Adjusting biaxial strain in the (11-20) plane to reach a chosen minimum direct gap in GaInO3 (R3c)

Here the biaxial strain in the (11-20) plane is varied until the calculated minimum direct gap of GaInO3 (R3c) lies within 0.02 eV of 1.64 eV. All runs use LDA in Quantum ESPRESSO 7.5. A prior relaxation with r2SCAN provided the crystal structures on which these calculations are based. Runs are possible only at the following settings: -1.6, -0.8, 0, +0.8 and +1.6 %.

At 0 %, the starting point, the result is 1.76 eV. This is too high, and a single run does not show which way the setting should move, so a second run follows at -1.6 %. It gives 1.86 eV. Following a straight line through the previous two runs, the target should lie near +1.92 %. The nearest setting that can be used is +1.6 %, and it yields 1.58 eV. The linear estimate from the last two runs is about +0.91 %. Taking the nearest available setting, +0.8 %, the calculation gives 1.67 eV. The search ends without a setting that satisfies the tolerance. Its best result comes from +0.8 %, at 1.67 eV. Since the target of 1.64 eV falls between the values for the adjacent settings +0.8 % and +1.6 %, a linear estimate between them puts the matching setting near +1.07 %.

Taken together, the runs described in this section are summarised below in the order in which they were made.

```
strain (%)	minimum direct gap (eV)
0	1.76
-1.6	1.86
1.6	1.58
0.8	1.67
```